**Searching among crystals that contain lanthanum for a given band gap**

Task: among 11 crystals that contain lanthanum, find one with a band gap of 4.056 eV ± 0.200 eV. Each candidate is calculated separately with WC in FLEUR. The calculations use structures relaxed previously with PBE. Already available for every candidate is its mean atomic mass:

| candidate | mean atomic mass (u) |
|---|---|
| LaOs3Sn2 (P6/mmm) | 157.84 |
| La2ScAlO6 (R-3) | 44.58 |
| LaLuY2O6 (P3m1) | 58.77 |
| LaAlO3 (P6_3/mmc) | 42.78 |
| Ba2LaTaO6 (R-3) | 69.05 |
| LaFeTe3 (cubic perovskite) | 115.51 |
| LaAgTeSe (P2_1/c) | 113.34 |
| Li2LaAl (Heusler) | 44.94 |
| La2Pd3IrGe4 (P4mm) | 107.98 |
| La2FeRuSi2 (P-4m2) | 81.82 |
| LaNi2 (cubic Laves) | 85.43 |

Guide for the choice: in earlier results for crystals that contain lanthanum, the band gap was mostly smaller where the mean atomic mass was higher. LaFeTe3 comes first and gives 0.000 eV. The result is below the target. We move to a lower mean atomic mass and take La2ScAlO6 (44.58 u), which gives 4.271 eV. The linear estimate is a mean atomic mass of about 48.15 u. Of the remaining candidates, Li2LaAl comes closest with 44.94 u, and it gives 0.000 eV. After three runs, the search ends without a match. The results so far and the search rule place the wanted mean atomic mass between 44.58 u and 44.94 u, but none of the untried candidates falls in that range. The closest result was that of La2ScAlO6, at 4.271 eV.